# Finding the share of Li replaced by Ca that gives LiAg (CsCl type) a chosen density of states near the Fermi level

Using PBE in the unnamed plane-wave code, we look for the share of Li replaced by Ca that brings the density of states near the Fermi level of LiAg (CsCl type) to 0.482 states/eV per atom, within 0.020 states/eV per atom. The set of possible runs is fixed: 0, 33.3, 66.7 and 100 %.

At 33.3 %, the first value obtained is 0.378 states/eV per atom. Too low, then, and with one run there is no telling which direction helps. A run at 66.7 % follows and yields 0.480 states/eV per atom. This meets the target of 0.482 states/eV per atom within the tolerance, so no further runs are needed.